Band gap across crystals of three elements: looking for a match

I want to find which of 10 crystals of three elements has a band gap of 1.376 eV, within 0.060 eV. I calculate the band gap for one candidate at a time with LDA (VWN) in FLEUR. Geometries: relaxed earlier with PBEsol, then kept fixed for these calculations.

The table below gives the mean atomic mass of each candidate, which I already had.

| candidate | structure | mean atomic mass (u) |
|---|---|---|
| KMgP | P4/nmm | 31.5 |
| In2AuSb3 | P-3m1 | 132.0 |
| FeNiB | Fmmm | 41.8 |
| Cd6SeS5 | P3m1 | 76.1 |
| Ni4BC | I422 | 42.9 |
| GaBiO3 | P6_3/mmc | 65.3 |
| KMgBi | P4/nmm | 90.8 |
| LaHfN2 | P4/mmm | 86.4 |
| MgCdSe2 | P3m1 | 73.7 |
| GaAl3N4 | Pm-3m | 25.8 |

From what I have seen before for crystals of three elements, the band gap tends to fall as the mean atomic mass rises. I pick candidates on that basis.

I started with In2AuSb3 and got 0.000 eV. The result is below the target, so I picked MgCdSe2, with a lower mean atomic mass of 73.7 u. Result: 1.160 eV. The last two results point, along a straight line, to a mean atomic mass near 62.8 u. I ran GaBiO3, whose mean atomic mass is 65.3 u, and got 1.336 eV. Close enough to 1.376 eV. This is the one.